This section locates the pressure at which the calculated net spin moment per atom of CrFe4SiB2 (I4/mcm) equals 0.71 μB, within 0.01 μB. All runs use PBEsol in VASP. Calculations are available only at 0, 2.5, 5 and 10 GPa.

We start at 0 GPa and obtain 0.73 μB. The first run used a setting at one end of the available range and gave a value above the target, so only settings on one side remain. The next run, at 5 GPa, gives 0.67 μB.

A linear estimate from the last two points places the target near 1.7 GPa. We run the closest setting, 2.5 GPa, and obtain 0.71 μB. The search is complete after three runs, since this value matches the target within the tolerance.